This search looks for the share of Se replaced by S that brings the lattice parameter c of PbSe2 (I4/mcm) to 7.6746 Å within 0.0100 Å. All runs use r2SCAN in VASP 6.6.1. We can run the calculations at 0, 25, 50, 75 and 100 %, and at no other settings.

The search begins at 75 %, which gives 7.6159 Å. That is too low, and one run does not show which way to go, so a second run follows at 100 %. It gives 7.5472 Å.

Using a straight line through the two latest results gives about 54 %, and the run at 50 %, the nearest setting, gives 7.6778 Å. That is close enough to 7.6746 Å, and the search stops after three runs.